We search for the biaxial strain in the (0001) plane that brings the mean nearest-neighbour distance of ZnCdO2 (P3m1) to 2.0606 Å. The tolerance is 0.0008 Å. All runs use PBE in VASP 6.6.1. Calculations can be done for -1, 0, +1 and +2 % and for no other setting.

A run at 0 % comes first. It gives 2.0498 Å. So far the result is too low. Since stretching a crystal usually moves its atoms apart, the next run uses +2 %. The result is 2.0606 Å. This result meets the target. The search stops after two runs.